**Finding the biaxial strain in the (0001) plane that gives In6PN5 (P3m1) a chosen mean nearest-neighbour distance**

The mean nearest-neighbour distance of In6PN5 (P3m1) depends on the biaxial strain in the (0001) plane. We look for the biaxial strain in the (0001) plane that gives 2.186 Å, within 0.001 Å. For this we run r2SCAN calculations in VASP. Settings in between cannot be run. The allowed settings are -1.6, -0.8, 0, +0.8 and +1.6 %.

The first run is at 0 %. It gives 2.197 Å.

Our value is too high. It is known that stretching a crystal usually moves its atoms apart. This points to -0.8 % as the next setting. With -0.8 %, the value is 2.193 Å.

By a straight line through the last two points, the target lies at about -2.20 %. We run at -1.6 %, the nearest setting. This gives 2.187 Å.

This result matches 2.186 Å within the tolerance. So the search is complete.